## Search for the pressure that gives NbRu (P4/mmm) a target minimum optical phonon frequency

The question is at which pressure the minimum optical phonon frequency of NbRu (P4/mmm) reaches 134 cm⁻¹, within 1 cm⁻¹. Calculations with PBE in CP2K answer it. The set of accessible settings is limited to 0, 3, 6 and 12 GPa.

At 0 GPa, the first run gives 127 cm⁻¹. Step one took the extreme setting. The value came out too low. This leaves settings on a single side. 3 GPa is chosen next. The result is 134 cm⁻¹. The condition is fulfilled. No further runs are needed.